Which share of C replaced by Si gives C (diamond) the density we want?

At which share of C replaced by Si does the density of C (diamond) reach 3.093 g/cm³, within 0.050 g/cm³? I answer this with revPBE calculations in GPAW 26.7.0. I can only run the calculations at 0, 25, 50, 87.5 and 100 %, so the answer must be picked from these settings.

The first calculation is at 87.5 %. It gives 2.431 g/cm³.

The value is below the target. With a single run I cannot tell the direction, so I try 25 % next and get 3.254 g/cm³.

The runs at 25 % and 87.5 % lie on either side of the target. I pick 50 % between them and get 3.120 g/cm³.

This is within the tolerance of the target, so I stop here after three runs.